Which of these 14 crystals of space group I-4m2 reaches an elastic constant C11 of 185.5 GPa, within 10.0 GPa? Candidates are calculated singly with MACE-MPA-0 in MACE 0.3.16. Below, formation energy for each candidate, taken from earlier calculations.

| candidate | formation energy (eV/atom) |
|---|---|
| Cu2AgPt | -0.011 |
| Al3As2P | -0.527 |
| ZrNbGe2O8 | -2.418 |
| AlB2PN2 | -0.625 |
| In2BAsP2 | 0.063 |
| In2CuSbSe2 | -0.315 |
| GaIn2Sb3 | -0.126 |
| LaGeAs | -0.807 |
| Mg2Cu3O5 | -1.411 |
| MgZn4O5 | -1.805 |
| Al3AsP2 | -0.584 |
| VMnN | -0.608 |
| TaSi2SbO8 | -2.511 |
| LaTaSi2O8 | -3.018 |

Earlier results for crystals of space group I-4m2 show formation energy and elastic constant C11 mostly moving in opposite directions: a higher formation energy, a lower elastic constant C11. The next candidate is chosen accordingly.

The first candidate is TaSi2SbO8, with an elastic constant C11 of 311.2 GPa. To bring the value down, we choose a higher formation energy. Mg2Cu3O5 has -1.411 eV/atom and gives 185.6 GPa. This crystal meets the tolerance and ends the search.